An electron affinity of 4.13 eV, within 0.10 eV, is wanted from one of 12 films with (001) faces. Calculations with TPSS in VASP 6.6.1 test the candidates one after another. r2SCAN was used for the relaxation that preceded these calculations. Each candidate's band gap, taken from earlier calculations:

| candidate | crystal structure | film | band gap (eV) |
|---|---|---|---|
| SiO2(001) | C2/c | 10.3 Å | 2.235 |
| AgCl(001) | rock salt | 13.6 Å | 1.099 |
| NaSbO2(001) | C2/c | 4.4 Å | 2.748 |
| HfSnO4(001) | P2_1/m | 13.6 Å | 2.391 |
| MgTe(001) | rock salt | 17.9 Å | 0.807 |
| TaNO(001) | P2_1/c | 5.2 Å | 1.985 |
| SrZrO3(001) | Pnma | 8.6 Å | 3.685 |
| HfO2(001) | rutile | 8.0 Å | 3.455 |
| BeO(001) | P4_2/mnm | 8.1 Å | 5.654 |
| NaI(001) | rock salt | 12.8 Å | 4.087 |
| In2AsP(001) | P2_13 | 11.1 Å | 0.621 |
| CsReO4(001) | I4_1/amd | 14.7 Å | 4.304 |

Among films with (001) faces, those with a larger band gap mostly have a smaller electron affinity, according to earlier results. The search follows this.

SrZrO3(001) is tried first. Its electron affinity is 2.04 eV.

The result falls short of the target, so a smaller band gap is needed. MgTe(001) has 0.807 eV and gives 4.15 eV.

That matches the target of 4.13 eV. The search ends here.